At which thickness of a film with (11-20) faces does the work function of Ti2CN (R-3m) come to 3.635 eV, to within 0.002 eV? This is answered here by PBE calculations using VASP 6.6.1. Only the settings 4.5, 6.1, 7.6 and 9.1 Å can be used for runs.

A first calculation is made at 6.1 Å, with the result 3.681 eV.

Too high a value is obtained, and with one run alone the direction cannot be judged. A second run at 7.6 Å gives 3.634 eV. With this result inside the tolerance, the search is complete after two runs.